# Determination of the strain along [1-100] under uniaxial stress at which Ga2SeS (P3m1) attains a target minimum direct gap

The aim is to find the strain along [1-100] under uniaxial stress at which the minimum direct gap of Ga2SeS (P3m1) equals 1.12 eV to within 0.01 eV. Calculations were performed with PBE+D3(BJ) in GPAW. The computed settings are restricted to -1, 0, +1 and +2 %.

A first run was made at +1 %. It gives 1.03 eV.
This is below the target. A single run does not show which direction to take, so a second run was made at +2 %, giving 0.94 eV.
A straight line through the last two runs reaches the target at about 0.0 %. The nearest available setting is 0 %, which gives 1.12 eV.
With this result inside the tolerance, the search is complete. It required three runs.